### Selecting a crystal from crystals of space group I-4m2 by its formation energy

This search looks among 11 crystals of space group I-4m2 for one whose formation energy is -1.454 eV/atom within 0.060 eV/atom, calculating candidates one by one with PBEsol in the unnamed plane-wave code. The candidates and their volumes per atom, known from earlier calculations, are listed below.

```
candidate   volume per atom (Å³)
GaIn2N3                     14.0
PdSiGe                      16.8
La3Si2N3O4                  11.6
AlGa4N5                     11.2
ZrTi2WGe4                   17.4
In2GeTe2S2                  25.9
Zr2TiMoN4                   10.7
ZrTiNb2N4                   10.6
HfPtRuSi2                   15.2
CsRbOs4O12                  14.4
Be4CdTe5                    24.2
```

Among crystals of space group I-4m2, a larger volume per atom has mostly gone with a higher formation energy in earlier results, which helped direct the search.

1. We begin with ZrTiNb2N4, which gives -1.530 eV/atom.
2. The result is below the target, so AlGa4N5, with a larger volume per atom of 11.2 Å³, is calculated next and gives -0.754 eV/atom.
3. This is too high, so a crystal with a smaller volume per atom comes next: Zr2TiMoN4, whose volume per atom is 10.7 Å³. It gives -1.482 eV/atom.

This crystal therefore meets the target of -1.454 eV/atom, which completes the search after three runs.